Finding the number of layers that gives PtSeS (P-3m1) the wanted minimum direct gap

The goal is a minimum direct gap of 1.435 eV for PtSeS (P-3m1), with a tolerance of 0.040 eV, and the setting we vary is the number of layers. Each run is an r2SCAN+rVV10 calculation in VASP 6.6.1. The structures weren't relaxed again. They had been relaxed with r2SCAN+D3(BJ) before. We can only run the calculation at a fixed set of settings, namely 1, 2, 3 and 4 layers.

At 4 layers, the first calculation comes out at 1.033 eV.

So the opening run was at the edge of the range, and it gave too low a value. There is no room to go further out, which means every remaining candidate is on one side. We take 2 layers next and get 1.435 eV. That is within the tolerance, so the search ends here, after two runs.